At what share of In replaced by Pb does In2Ru (P4/mmm) reach a lattice parameter a of 4.530 Å, within 0.009 Å? I addressed this with a series of PET-OMAD-S calculations in UPET 0.3.1. Calculations can be carried out only at the following settings: 0, 25, 50, 75 and 100 %.

My first run used 100 % and gave a value of 4.716 Å. Starting from an extreme setting gave a value that was too high. With every remaining setting on one side, 50 % was tried next, and the result was 4.623 Å. The value moved toward the target without reaching it. I therefore continued to 25 % and obtained 4.579 Å. I continued in the same direction to 0 %, as the last step had not gone far enough. This yielded 4.536 Å. This meets the target: at 0 % the value is 4.536 Å, reached after four runs.